# Pressure as a control parameter for the lattice parameter a of CoRh (R-3m)

For CoRh (R-3m), the pressure is sought at which the lattice parameter a comes to 2.5841 Å, with a tolerance of 0.0030 Å. Each run is a PET-OMat-S calculation in UPET. Calculations are available only at 0, 4, 8 and 12 GPa.

At 0 GPa, the starting point, the value is 2.6413 Å. So far the value is too high. It is known that pressure usually shortens the lattice parameters. The next run accordingly used 8 GPa and obtained 2.5854 Å. The result is close enough to 2.5841 Å to lie within the tolerance, so the search stops here.